**Strain normal to the plane of Zn2Fe3Ni5 (P4/mmm) as a function of biaxial strain in the (001) plane**

Calculations with VASP 6.6.1 at the PBE level are used to find the biaxial strain in the (001) plane at which Zn2Fe3Ni5 (P4/mmm) has a strain normal to the plane of −1.257 % ± 0.200 %. The permitted settings are -1.5, -0.75, +0.75 and +1.5 %. No other values can be requested.

Run 1: +1.5 %, result −1.769 %.

+0.75 % is chosen next. The value so far is too low, and a crystal that is stretched in a plane usually gets thinner across it. The run with +0.75 % gives −0.888 %.

Result: no setting within the tolerance. Neighbouring settings +0.75 % and +1.5 % give values on either side of −1.257 %. The nearer one is +0.75 %, at −0.888 %. Interpolating linearly, −1.257 % would be reached at about +1.06 %.